# The density across crystals that contain cobalt and the search for a desired value

The question is which of 10 crystals that contain cobalt has a density of 6.9 g/cm³, to within 0.2 g/cm³. The density is calculated for one candidate at a time with UPET at the PET-OMat-S level.

The table below gives the mean atomic mass of each candidate, which is known in advance.

| candidate | structure | mean atomic mass (u) |
|---|---|---|
| CoMoSi2 | P4/mmm | 52.8 |
| Mn2CoNi | Pmm2 | 56.9 |
| Fe3Co3Pb2C2 | Pmmm | 78.3 |
| Zr2Co2SbAs | R3m | 82.8 |
| VCo2NiSi2 | P2_1/m | 47.3 |
| Fe3CoNiPd | Cm | 65.3 |
| FeCo4Pt3 | I4/mmm | 109.6 |
| LuInCo2 | Pmma | 101.9 |
| MnFeCo2 | P4/mmm | 57.2 |
| FeCo3S8 | R-3 | 40.8 |

Earlier results for crystals that contain cobalt show that those with a higher mean atomic mass mostly have a higher density, and this guides the choice of candidate.

The first candidate is Fe3CoNiPd, whose density comes out at 8.9 g/cm³. As the result exceeds the target, the next candidate should have a lower mean atomic mass. VCo2NiSi2, with 47.3 u, yields 6.8 g/cm³. This is the crystal that was looked for, and no further candidates need be examined.